### A search over crystals of space group R-3m for a chosen density

Here the question is which crystal among 13 crystals of space group R-3m reaches a density of 6.96 g/cm³, within 0.20 g/cm³. We calculate the density candidate by candidate with PET-OMAD-S in UPET 0.3.1. The mean atomic mass of every candidate is known in advance and is given in the following table.

| candidate | mean atomic mass (u) |
|---|---|
| CdPbSe2 | 119.4 |
| YTaC2 | 73.5 |
| NbAgN2 | 57.2 |
| Ge3SnC4 | 48.1 |
| Mg6AsP3 | 31.4 |
| CoPtTe2 | 127.3 |
| Zn2TeSe | 84.3 |
| YZn | 77.1 |
| YMg2B6 | 22.5 |
| AlPb | 117.1 |
| Al3Cu | 36.1 |
| ZrMoN2 | 53.8 |
| Au2IO3 | 94.8 |

Among crystals of space group R-3m, earlier results show that the density is mostly higher when the mean atomic mass is higher, which gives us a sensible order in which to test the candidates.

Our first choice is CoPtTe2. Its density is 9.79 g/cm³.

Since we are above the target, the next candidate should have a lower mean atomic mass. We choose Zn2TeSe, whose mean atomic mass is 84.3 u, and get 6.85 g/cm³.

This is the crystal we wanted, found after two runs.